For Y3NbO7 (Cmmm), the question is which pressure yields a lattice parameter a of 7.2928 Å within 0.0200 Å. Calculations with PBE, carried out in VASP 6.6.1, provide the answer. No settings other than 0, 5, 10 and 20 GPa were considered in the runs.

The first run, at 0 GPa, gives 7.4101 Å.
The current value is too high, and the physics offers a clear guide here: pressure usually shortens the lattice parameters. Following this, the search turns to 10 GPa, where the value is 7.1997 Å.
The last two runs, joined by a straight line, point to roughly 5.6 GPa. At 5 GPa, the closest setting available, the value is 7.2966 Å.
That result is close enough to the target, so no further runs are needed. In total the search took three runs.